The target was a lattice parameter c of 8.578 Å, within 0.004 Å, for KNbS3 (R3m), to be reached by choosing the share of Nb replaced by Ta. The calculations were done with MS2 in VASP 6.6.1. Only 0, 25, 75 and 100 % were available as settings for the runs.

The starting point was 0 %, where the value came out as 8.656 Å.
The value from the first run, made at the edge of the available settings, was too high. This left settings on one side only. 25 % came next and gave 8.636 Å.
The straight line through the two latest points met the target at about 97 %. At 100 %, the nearest available setting, the result was 8.577 Å.
Since this lay within the tolerance, the search was complete.